**Crystals of space group P2_1/m: identification of a crystal with a target formation energy**

The task is to find which of 10 crystals of space group P2_1/m has a formation energy of -0.383 eV/atom, within 0.020 eV/atom. The formation energy is calculated for one candidate at a time with rev-vdW-DF2 in VASP.

The following table lists the candidates with their mean atomic masses, which are known beforehand.

```
candidate  mean atomic mass (u)
GeSnSe2                    87.3
GeSnTe2                   111.6
Ca3SO6                     24.8
W2SeS3                     90.5
NbPtSe4                   100.6
ZrPtSe4                   100.4
PtSnSe4                   104.9
ReWS4                      83.0
GeSnS2                     63.9
WMoTe3Se                  123.6
```

In earlier results for crystals of space group P2_1/m, mean atomic mass and formation energy mostly increase together. Candidates are chosen accordingly. For ReWS4, the first candidate, the calculated formation energy is -0.692 eV/atom. Below target. Next is W2SeS3, with a higher mean atomic mass (90.5 u). Result: -0.861 eV/atom. For W2SeS3, the value shifted in the wrong direction. The mean atomic mass therefore does not determine the result alone, and further candidates are needed. Since the value is below the target, GeSnTe2 is chosen next for its higher mean atomic mass of 111.6 u. It yields -0.184 eV/atom. From a straight line through the two most recent results, the target lies at a mean atomic mass of about 105.4 u. The next run is therefore PtSnSe4 (mean atomic mass 104.9 u), giving -0.371 eV/atom. This meets the target of -0.383 eV/atom, so the search ends with this crystal after four runs.